### Among crystals that contain zinc, a crystal with a given minimum direct gap

Which of 10 crystals that contain zinc has a minimum direct gap of 0.477 eV, within 0.100 eV? The minimum direct gap is calculated with LDA in GPAW for one candidate at a time. Before these calculations, the structures were relaxed with another method, PBEsol. Already known for each candidate is the mean atomic mass, given in the following table.

```
candidate,mean atomic mass (u)
ZnCl2 (Pna2_1),45.43
MgZn2SeS2 (I-4m2),49.69
ZnGa4CdO8 (F-43m),41.76
Zn4Te3Se (P-4m2),90.41
MgZn3O4 (P3m1),35.56
ZnSnN2 (Pna2_1),53.03
MgZnSnO4 (Imma),38.91
ZnSnO3 (R-3),46.42
ZnCdC4S4N4 (I-4),29.29
MgZnHg2S4 (Pmm2),77.39
```

Earlier results for crystals that contain zinc show that those with a higher mean atomic mass mostly have a smaller minimum direct gap, which guides the choice among these candidates. First comes ZnCdC4S4N4, with a minimum direct gap of 3.525 eV. With the result above the target, MgZnHg2S4 is chosen for its higher mean atomic mass of 77.39 u. It gives 0.484 eV. Since this is within the tolerance of the target value, this crystal is the one that was looked for, found after two runs.